For a set of 10 crystals that contain aluminium, the task is to find one with a maximum zone-centre phonon frequency without LO shift of 303.3 cm⁻¹, within 20.0 cm⁻¹. Candidates are calculated one by one with PBEsol in the unnamed code. The table below lists the volume per atom of every candidate, taken from earlier calculations.

```
candidate           volume per atom (Å³)
La2ScAlO6 (P2_1/c)                11.926
Al3InN4 (Amm2)                    11.644
Al3Ga2As5 (C2)                    22.775
TaAl4W (P4/mmm)                   15.634
LaAl2As2 (P-3m1)                  22.044
Ti3Al2WC2 (P3m1)                  13.356
Al2CoW (P4/mmm)                   13.162
AlInC3N6 (R3c)                    12.307
Al2In3Sb5 (R3m)                   32.367
AlWN2 (P-3m1)                      9.162
```

The next candidate was chosen using a trend from earlier results for crystals that contain aluminium: a larger volume per atom mostly goes with a lower maximum zone-centre phonon frequency without LO shift. For the first candidate, Al3InN4, the result is 734.0 cm⁻¹. The value lies above the target. The next candidate, Ti3Al2WC2, has a larger volume per atom of 13.356 Å³ and gives 699.8 cm⁻¹. Since the value is too high, the next candidate is TaAl4W, with a larger volume per atom of 15.634 Å³. Its result is 343.3 cm⁻¹. The result is above the target, so we choose a crystal with a larger volume per atom, namely LaAl2As2 (22.044 Å³). It gives 292.4 cm⁻¹. The result for LaAl2As2, 292.4 cm⁻¹, is close enough to 303.3 cm⁻¹, and the search ends here.